A search among crystals of space group P3m1 that contain sulfur for a given longitudinal speed of sound

Among 13 crystals of space group P3m1 that contain sulfur, a crystal is sought whose longitudinal speed of sound is 4.601 km/s, to within 0.050 km/s. For this purpose the longitudinal speed of sound is calculated candidate by candidate with PET-OMat-S using UPET.

The mean nearest-neighbour distance of each candidate is known from earlier calculations and is listed in the table below.

| candidate | mean nearest-neighbour distance (Å) |
|---|---|
| Zn3CdSeS3 | 2.390 |
| Mn4Hg2SeS5 | 2.479 |
| ZnCd5Se4S2 | 2.587 |
| Ge3TeSeS | 2.686 |
| Cd4Se3S | 2.642 |
| Sc2CS | 2.214 |
| MgCdSeS | 2.526 |
| Cd3SeS2 | 2.588 |
| Cd2HgS3 | 2.575 |
| Mg3HgSeS3 | 2.500 |
| MnCrSeS | 2.510 |
| Cd2HgSe2S | 2.637 |
| CdHg4S5 | 2.590 |

The selection makes use of the observation, from earlier results for crystals of space group P3m1 that contain sulfur, that a larger mean nearest-neighbour distance is mostly accompanied by a lower longitudinal speed of sound.

As the first candidate, Cd3SeS2 is taken. Its longitudinal speed of sound comes out as 3.854 km/s. A crystal with a smaller mean nearest-neighbour distance is needed because the last value is too low. The choice falls on Mn4Hg2SeS5 (mean nearest-neighbour distance 2.479 Å), which gives 3.950 km/s. To raise the result, a crystal with a smaller mean nearest-neighbour distance is required, and Zn3CdSeS3, with 2.390 Å, is selected. It gives 4.632 km/s. The result lies within the tolerance of the target, so this is the crystal that was looked for, and the search is concluded after three runs.